Using VASP 6.6.1 with PBEsol, I looked for the biaxial strain in the (001) plane at which the volume per atom of Nb2AlCu (Pmmm) came to 15.44 Å³, allowing a deviation of 0.01 Å³. I was limited to runs at -0.5, 0, +0.5 and +1 %, so no intermediate settings were tried.

At +1 %, the first result was 15.59 Å³. Since stretching a crystal usually gives it more volume and the current value was too high, the next run went to +0.5 %. That run gave 15.52 Å³.

From a linear estimate based on the last two runs, the target lay at about -0.07 %. I used 0 %, the nearest setting available, and got 15.44 Å³. This was within tolerance. The run at 0 % gave 15.44 Å³, close enough to 15.44 Å³, and the search took three runs.